**The density of SrHfO3 (I4/mcm) as a function of strain along [110] under uniaxial stress**

In this example, runs with HSE06 in VASP 6.6.1 are made at different settings of strain along [110] under uniaxial stress until the density of SrHfO3 (I4/mcm) lies within 0.008 g/cm³ of 7.776 g/cm³. Runs can be carried out at -1.5, -0.75, 0, +0.75 and +1.5 %, and at no other setting.

The first run, at 0 %, gives 7.697 g/cm³.

Result so far: too low. Physical basis for the next step: stretching a crystal usually lowers its density. Next setting: -0.75 %, giving 7.734 g/cm³.

A straight line through the last two points puts the target near -1.60 %. We run at -1.5 %, the nearest available setting, and obtain 7.773 g/cm³.

The target is reached within the tolerance after three runs, and the search ends here.

The table below lists all runs described above, in the order in which they were made.

| strain (%) | density (g/cm³) |
|---|---|
| 0 | 7.697 |
| -0.75 | 7.734 |
| -1.5 | 7.773 |